Searching films with (110) faces for a wanted electron affinity

The question is which of 12 films with (110) faces has an electron affinity of 4.27 eV, to within 0.07 eV. To answer it, we calculate the electron affinity candidate by candidate, using PBEsol in Quantum ESPRESSO. The crystal structures themselves come from an earlier relaxation with PBE, a separate method. Each candidate's band gap is known from earlier calculations, as shown in this table:

\begin{tabular}{lrrr}
\hline
candidate & crystal structure & film & band gap (eV) \\
\hline
Y2Si2O7(110) & C2/m & 16.3 Å & 4.21 \\
In2Se3(110) & Imm2 & 11.6 Å & 1.19 \\
Ga3Sb2As(110) & – & 13 Å, As at the surface & 0.37 \\
InCuSe2(110) & I-42d & 8.3 Å & 0.58 \\
ScB2N3(110) & C2/m & 7.6 Å & 2.14 \\
MgSiN2(110) & I-42d & 9.8 Å & 2.57 \\
MgO(110) & zinc blende & 4.9 Å & 2.48 \\
InP(110) & zinc blende & 12.6 Å & 0.96 \\
HgTe(110) & zinc blende & 4.7 Å & 1.24 \\
SiGeO4(110) & C222\_1 & 15.2 Å & 4.07 \\
GaSb(110) & – & 13 Å, Sb at the surface & 0.37 \\
MgZnO2(110) & P4/mmm & 10.7 Å & 1.19 \\
\hline
\end{tabular}

We can use a trend seen in earlier results for films with (110) faces. Those with a larger band gap mostly have a smaller electron affinity, which tells us where to look.

We begin with InCuSe2(110), and the result is 4.49 eV. Too high. So we look for a larger band gap and choose InP(110), at 0.96 eV. Its result is 4.24 eV. So this is the crystal we were looking for, and the search stops here after two runs.